# Search over biaxial strain in the (001) plane for a chosen mean nearest-neighbour distance of AlInSbAs (Pmm2)

The question here is which biaxial strain in the (001) plane brings the mean nearest-neighbour distance of AlInSbAs (Pmm2) to 2.635 Å, within 0.002 Å. I ran PBE in CP2K 2026.2 to find it. The available runs cover -1.2, 0, +1.2 and +2.4 % and nothing in between.

Starting at −1.2 %, I obtain 2.611 Å. At this point the value was too low, and it is known that stretching a crystal usually moves its atoms apart. Following that, I tried 0 %, which gave 2.623 Å.

By a linear estimate from the last two runs, the target lies near +1.2 %. I run the closest available setting, +1.2 %, and get 2.635 Å. That is within the tolerance, so I ended the search here after three runs.